This search concerns TiNbRu2 (Pmma) and its volume per atom. The target is 14.590 Å³, with a tolerance of 0.020 Å³. The setting to vary is the biaxial strain in the (001) plane, and the runs use PET-OMAD-S in UPET. Calculations are available only at -2, -1, 0, +1 and +2 %.

At 0 %, the first run gives 14.803 Å³. The current value is too high. From physics, stretching a crystal usually gives it more volume. The search therefore moves to −1 %. This run gives 14.680 Å³.

By a linear estimate, the target lies at about −1.7 %. We take the nearest available setting, −2 %. The result is 14.580 Å³. This is within the tolerance of the target. The search stops here.